### Strain along [001] under uniaxial stress as a handle on the volume per atom of Mg5Zn2O7 (I4/mmm)

For Mg5Zn2O7 (I4/mmm), we want the strain along [001] under uniaxial stress that gives a volume per atom of 9.72 Å³ within 0.01 Å³. Calculations with SevenNet-l3i5 in SevenNet 0.13.0 settle this. We can run the calculations at -2.4, -1.2, 0, +1.2 and +2.4 %, and at no other settings.

We start at 0 % and obtain 9.82 Å³. So far the result is too high, and stretching a crystal usually gives it more volume. That points to −1.2 % as the next setting. It gives 9.77 Å³. A straight line through the two latest results hits the target at about −2.4 %. The closest setting is −2.4 %, with a result of 9.72 Å³. This is within the tolerance, so the search ends here.